**Searching among crystals of space group I4_1/amd that contain nitrogen for a target maximum zone-centre phonon frequency without LO shift**

Which of these 10 crystals of space group I4_1/amd that contain nitrogen has a maximum zone-centre phonon frequency without LO shift of 578.8 cm⁻¹, give or take 6.0 cm⁻¹? We work through them one by one with PET-OMAD-S runs in UPET.

Each candidate's mean nearest-neighbour distance is known from previous calculations and listed below.

```
candidate  mean nearest-neighbour distance (Å)
MgHfN2                                   2.186
NbSiN2                                   1.923
Ti2N                                     2.029
YScN2                                    2.269
ScInN2                                   2.227
HfZnN2                                   2.182
ZrHfN2                                   2.238
HfNbN2                                   2.201
CaHfN2                                   2.208
ZrNbN2                                   2.222
```

Among crystals of space group I4_1/amd that contain nitrogen, a larger mean nearest-neighbour distance mostly goes with a lower maximum zone-centre phonon frequency without LO shift in earlier results. We use that to guide the choice. Starting with ZrNbN2: 548.0 cm⁻¹. Too low, so we chose HfZnN2, with a smaller mean nearest-neighbour distance of 2.182 Å. It gives 556.7 cm⁻¹. Below target. Next is Ti2N, with a smaller mean nearest-neighbour distance (2.029 Å). Result: 655.0 cm⁻¹. After three runs, the search ends without a suitable crystal. By the guiding rule and what we've computed, its mean nearest-neighbour distance should lie between 2.029 Å and 2.182 Å. No untried candidate does. The best we got was 556.7 cm⁻¹, for HfZnN2.